## Target minimum optical phonon frequency among crystals of space group P-4m2

Which of 13 crystals of space group P-4m2 has a minimum optical phonon frequency of 40 cm⁻¹, to within 4 cm⁻¹? Calculations with PET-OMAD-S in UPET, one candidate at a time, answer this. Below, each candidate is listed with its known mean atomic mass.

```
candidate  mean atomic mass (u)
Si2GeSn                    61.9
MgCdTe2                    98.0
In6BiSb5                  125.6
HgCdTe2                   142.1
Al2PN                      24.7
ZnPbTe2                   131.9
Ge3Sn                      84.1
Ga6BiSb5                  103.0
Pt2BrN                    121.0
Zr2Al3Tl3                 109.6
SiPb3                     162.4
SiGe2C                     46.3
Al6BiSb5                   81.6
```

The choice is guided by earlier results for crystals of space group P-4m2, in which candidates with a higher mean atomic mass mostly have a lower minimum optical phonon frequency.

The first candidate is Ge3Sn, and its minimum optical phonon frequency comes out as 54 cm⁻¹.

This is above the target, so we move to a crystal with a higher mean atomic mass, namely MgCdTe2 (98.0 u), which gives 38 cm⁻¹.

That makes this the crystal we were after, and the search is complete.